Matching a wanted band gap within crystals of space group Cc

Which of 12 crystals of space group Cc has a band gap of 3.3 eV, within 0.1 eV? To find out, I calculated the band gap with r2SCAN in GPAW for one candidate after another. The structures used here had already been relaxed with PBEsol. Here are the candidates with their mean atomic mass, which I had before the search.

\begin{tabular}{lr}
\hline
candidate & mean atomic mass (u) \\
\hline
Al2GaSb3 & 81 \\
YAlGaN3 & 38 \\
Al3AsP2 & 36 \\
Al3As2P & 44 \\
Al2GaP3 & 36 \\
Al2Te3 & 87 \\
Al2Se3 & 58 \\
Cu2SnS3 & 57 \\
ZnWSe4 & 94 \\
Al2S3 & 30 \\
Cu2GeS3 & 49 \\
AlGa2As3 & 65 \\
\hline
\end{tabular}

I chose candidates using a trend from earlier results for crystals of space group Cc. Within this group, a higher mean atomic mass is mostly accompanied by a smaller band gap.

For the first candidate, YAlGaN3, I obtained 2.8 eV.

That is too low, so I moved to a crystal with a lower mean atomic mass: Al2S3, at 30 u. It gave 3.4 eV.

This crystal is the one I was looking for, so the search ends here.